**The formation energy of Zr3HfS8 (C222) as a function of share of S replaced by Se, and where it meets the target**

At what share of S replaced by Se does the formation energy of Zr3HfS8 (C222) come to -1.43 eV/atom, within 0.01 eV/atom? Calculations with r2SCAN in VASP will settle this. The calculations are limited to a fixed set of settings, namely 0, 25, 50, 87.5 and 100 %, and no values in between are available.

We begin at 25 % and obtain -1.63 eV/atom. The value is below the target. With a single point the direction is not yet known, so a second run follows at 50 %. It gives -1.55 eV/atom.

The straight line through the two most recent results crosses the target close to 88 %. So we run at 87.5 %, the nearest setting, and get -1.47 eV/atom. The last step went the right way but not far enough, so we go on to 100 %. This gives -1.43 eV/atom. That lies within the tolerance of the target, so the search ends here.

Set out in sequence, the runs just described are as follows.

| share replaced (%) | formation energy (eV/atom) |
|---|---|
| 25 | -1.63 |
| 50 | -1.55 |
| 87.5 | -1.47 |
| 100 | -1.43 |